## Picking a crystal by band gap among crystals of three elements

The question is which of 13 crystals of three elements has a band gap of 0.5 eV, within 0.1 eV. I calculated the band gap with AM05 in Quantum ESPRESSO 7.5, one candidate at a time. The crystal structures were relaxed beforehand with a different method, PBEsol.

The table lists the mean atomic mass of each candidate, which was known beforehand:

| candidate | structure | mean atomic mass (u) |
|---|---|---|
| NaLaSe2 | R-3m | 80.0 |
| LiSb3O8 | P2_1/c | 41.7 |
| SiGeO4 | Cmmm | 27.5 |
| NaNbO2 | P6_3/mmc | 37.0 |
| Sr3Ru2O7 | I4/mmm | 48.1 |
| HfWO5 | I4mm | 63.2 |
| FeNiPd2 | P2/m | 81.8 |
| NaNbSe2 | P6_3/mmc | 68.5 |
| MgZn2O3 | I-4m2 | 33.8 |
| Mg3Se2S | I-4m2 | 43.8 |
| HfSO | P2_13 | 75.5 |
| LiNO3 | R-3c | 13.8 |
| Li3AlH6 | R-3 | 5.4 |

What helps here is that, in earlier results for crystals of three elements, a higher mean atomic mass has mostly come with a smaller band gap. So the mean atomic mass can guide which one to check.

The first candidate is FeNiPd2, and its band gap comes out at 0.0 eV.

Too low. Moving to a lower mean atomic mass, the next candidate is NaNbSe2 (68.5 u), which gives 0.5 eV.

NaNbSe2 meets the target with 0.5 eV, against 0.5 eV, after two runs.